Out of 10 crystals of space group R3m, which one has a Fermi velocity of 7.0 ×10⁵ m/s (within 0.1 ×10⁵ m/s)? To find out, we calculated the Fermi velocity for the candidates one after the other, using AM05 in VASP 6.6.1. For the crystal structures we relied on a previous relaxation done with PBEsol. For every candidate the mean atomic mass is already known, and we list it here.

```
candidate  mean atomic mass (u)
ZnRuP2                    57.10
MgGeAsP                   50.71
CdSiP2                    50.61
TiNbSiC                   45.22
NiPtTe2                  127.24
ZrNbSiC                   56.06
CdPbP2                    95.39
HfTiCN                    63.09
CdGeP2                    61.75
NbVSiC                    45.99
```

Earlier results for crystals of space group R3m show that those with a higher mean atomic mass mostly have a higher Fermi velocity. We used this to guide which candidate to try.

1. First we calculated ZnRuP2: 3.9 ×10⁵ m/s.
2. That falls short of the target. Moving to a higher mean atomic mass, we tried NiPtTe2 at 127.24 u, which gives 7.0 ×10⁵ m/s.

This crystal fits the target of 7.0 ×10⁵ m/s, and the search ends after two runs.